We determine the biaxial strain in the (111) plane at which BaReO3 (cubic perovskite) attains a density of 9.069 g/cm³ to within 0.006 g/cm³, using MACE-MPA-0 in MACE. Only the settings 0, +0.5, +1 and +1.5 % are admissible for the calculations.

Starting from 0 %, the calculation gives 9.151 g/cm³. The value obtained so far is too high. It is known that stretching a crystal usually lowers its density, so the search moves to +0.5 % and obtains 9.111 g/cm³. A straight line through the last two runs reaches the target at about +1.03 %. The nearest available setting, +1 %, gives 9.071 g/cm³. The search is complete after three runs, since this value matches the target within the tolerance.

Below, the runs appear in the order in which they were made.

```
strain (%)  density (g/cm³)
0                     9.151
0.5                   9.111
1                     9.071
```